## A search among crystals of space group C2 for a chosen minimum direct gap

We search 14 crystals of space group C2 for a crystal whose minimum direct gap is 1.43 eV to within 0.20 eV. Each candidate is calculated separately with HSE06@PBE, using GPAW 26.7.0. The crystal structures used here had been relaxed beforehand with PBEsol. The following table lists the candidates together with their known mean atomic mass.

\begin{tabular}{lr}
\hline
candidate & mean atomic mass (u) \\
\hline
SiSe2 & 62 \\
GeC3O8 & 20 \\
Si5Ge6Sn & 58 \\
CdSi2PbO7 & 44 \\
BiSbS3 & 85 \\
LaYTa2O8 & 60 \\
Sn3CO8 & 41 \\
Hf2Se3S & 104 \\
LaLuTa2O8 & 67 \\
CsRbSnI3Br3 & 106 \\
SiO2 & 20 \\
SiS2 & 31 \\
Si3SeO8 & 24 \\
LaYSi2O7 & 36 \\
\hline
\end{tabular}

We can use a trend from earlier results for crystals of space group C2: those with a higher mean atomic mass mostly show a smaller minimum direct gap. The search begins with GeC3O8, for which the minimum direct gap is 6.03 eV. Since the result is above the target, the next candidate should have a higher mean atomic mass. We choose LaLuTa2O8 (67 u), which gives 6.00 eV. The value is too high. CsRbSnI3Br3, whose mean atomic mass is higher at 106 u, comes next and gives 1.38 eV. With this result inside the tolerance, the search stops here, after three runs.